### Mean nearest-neighbour distance of Si2Ge5Sn3 (R3m) as a function of strain along [0001] under uniaxial stress

The question considered here is at which strain along [0001] under uniaxial stress the mean nearest-neighbour distance of Si2Ge5Sn3 (R3m) reaches 2.515 Å, to within 0.001 Å. It is answered by calculations with GFN1-xTB in tblite 0.8.0. Calculations can be performed only at the following settings: -0.8, 0, +0.8 and +1.6 %.

A first calculation at 0 % yields 2.518 Å. The next run uses -0.8 % and gives 2.515 Å. This setting was chosen because the value so far was too high, and stretching a crystal usually moves its atoms apart. This value lies within the tolerance, so no further runs are needed.